This section looks for one among 10 crystals that contain gallium with a mean nearest-neighbour distance of 2.4879 Å, within 0.0200 Å. Candidates are calculated one at a time with PET-MAD-S 1.6 in UPET. The mean atomic mass is already known for all candidates. It is given in the table below.

```
candidate            mean atomic mass (u)
Sc2Al2GaInN6 (Amm2)                  34.4
Al3GaSb2As2 (Pmm2)                   68.0
GaSbAsP (Pmm2)                       74.3
ScGaIn2N4 (P3m1)                     50.0
Zr2GaBi (Amm2)                      115.3
AlGa2Au3Te6 (Cm)                    126.9
GaBiN2 (R-3m)                        76.7
Ga4InSb3P2 (Imm2)                    82.1
AlGa4AsN6 (P3m1)                     38.7
Ga3Pd4Si (R3)                        82.9
```

Earlier work on crystals that contain gallium gives a rule. A higher mean atomic mass mostly means a larger mean nearest-neighbour distance. The search follows this rule.

First, Zr2GaBi is calculated. The result is 2.7748 Å.

This lies above the target. A crystal with a lower mean atomic mass is tried next: Ga4InSb3P2, at 82.1 u. The result is 2.4818 Å.

The value is close enough to 2.4879 Å. This crystal is therefore the answer.